The question addressed is which biaxial strain in the (001) plane gives MgZn5O6 (Cm) a volume per atom of 12.19 Å³ to within 0.01 Å³. The answer comes from a series of vdW-DF-cx calculations in SIESTA. The available settings are 0, +0.8, +1.6 and +2.4 %, and runs at any other setting are not possible.

The initial run is made at 0 % and returns 12.01 Å³.

It is known that stretching a crystal usually gives it more volume. With the value so far too low, the workflow continues on the side this indicates and calculates +1.6 %, which yields 12.14 Å³.

A straight line through the last two runs reaches the target at about +2.22 %. The nearest available setting is +2.4 %, which gives 12.19 Å³.

Since the result falls inside the tolerance, the search is complete after three runs.